Screening crystals of space group P6_3/mmc by maximum zone-centre phonon frequency without LO shift

Which of 13 crystals of space group P6_3/mmc gives a maximum zone-centre phonon frequency without LO shift of 268.92 cm⁻¹? We accept results within 20.00 cm⁻¹. Calculations use PET-OMAD-S in UPET 0.3.1, one candidate at a time.

The table below shows the volume per atom for each candidate. These values come from earlier calculations.

| candidate | volume per atom (Å³) |
|---|---|
| RuMoN2 | 9.72 |
| NaNbS2 | 17.50 |
| Pd2Si | 13.87 |
| MoP2 | 15.94 |
| Nb2AsC | 14.06 |
| BaNa2 | 43.67 |
| HfW3C2 | 13.18 |
| BaAuSb | 30.11 |
| AlCuO2 | 9.92 |
| Ti3SiB2 | 12.78 |
| Li2CuAs | 14.59 |
| OsB2 | 8.94 |
| GaInSe3 | 24.59 |

The choice is guided by earlier results for crystals of space group P6_3/mmc. They show that a larger volume per atom mostly comes with a lower maximum zone-centre phonon frequency without LO shift.

1. For MoP2, the first candidate, we get 537.66 cm⁻¹.
2. This is too high. So we pick a crystal with a larger volume per atom: BaAuSb, at 30.11 Å³. It gives 139.70 cm⁻¹.
3. A linear estimate from the last two points suggests a volume per atom near 25.51 Å³. The closest remaining crystal is GaInSe3, at 24.59 Å³. The result is 259.80 cm⁻¹.

This is the crystal the search was after. It took three runs to find it.